Among 8 crystals with the rock-salt structure, which has a minimum direct gap of 10.689 eV? We accept a deviation of 0.300 eV. The minimum direct gap comes from G0W0@PBE calculations in ABINIT 10.8.3, one candidate at a time. PBEsol was used for the relaxation that preceded these calculations.

The table gives the known mean atomic mass of each candidate.

| candidate | mean atomic mass (u) |
|---|---|
| NaI | 74.9 |
| CaTe | 83.8 |
| BaTe | 132.5 |
| LiF | 13.0 |
| NaBr | 51.4 |
| SrS | 59.8 |
| NaCl | 29.2 |
| NaF | 21.0 |

Earlier results for crystals with the rock-salt structure link the two properties: a higher mean atomic mass usually means a smaller minimum direct gap. We use this to choose. NaI is tried first. Its minimum direct gap is 5.637 eV. That is too low. So we take a crystal with a lower mean atomic mass: NaF, at 21.0 u. It gives 10.665 eV. The target was 10.689 eV, and this crystal meets it. We stop after two runs.